## Screening crystals that contain phosphorus by maximum zone-centre phonon frequency without LO shift

Calculations with PET-OMat-S in UPET, made for one candidate at a time, are to find which of 10 crystals that contain phosphorus has a maximum zone-centre phonon frequency without LO shift of 204 cm⁻¹, within 10 cm⁻¹.

Earlier calculations give the mean nearest-neighbour distance of each candidate, as listed below.

```
candidate	structure	mean nearest-neighbour distance (Å)
MgHgPBr	R3m	2.53
GaIn4P5	Imm2	2.50
In3As2P	Imm2	2.62
MgSiP2	P3m1	2.29
CrFePd2P2	P-62m	2.41
Al7As2P3N2	Imm2	2.23
Sr2Tl2PN	Pmmm	2.63
Zn2SnSbP	P4mm	2.71
Nb4Pd3P8	P-4m2	2.51
Fe3NiP	Pm-3m	2.24
```

The choice of candidates rests on earlier results for crystals that contain phosphorus: in these, a larger mean nearest-neighbour distance usually comes with a lower maximum zone-centre phonon frequency without LO shift.

The calculation for the first candidate, Nb4Pd3P8, yields 347 cm⁻¹. This is too high, so a crystal with a larger mean nearest-neighbour distance comes next: Zn2SnSbP, with a mean nearest-neighbour distance of 2.71 Å. It gives 200 cm⁻¹. The value matches 204 cm⁻¹ within the tolerance, so this is the crystal sought.